We ask at which thickness of a hydrogen-capped film with (110) faces the band gap of SnC (zinc blende) reaches 1.72 eV, within 0.06 eV. LDA calculations in VASP answer this. All geometries had been optimized with PBEsol before this work. Calculations are available only at 3.6, 5.3, 7.1 and 8.9 Å.

At 5.3 Å, the result is 2.22 eV. This is too high. One run does not show which way to go. A second run at 7.1 Å gives 2.10 eV. Still short of the target. A run further on, at 8.9 Å, yields 1.74 eV. The tolerance is met, and the search ends here.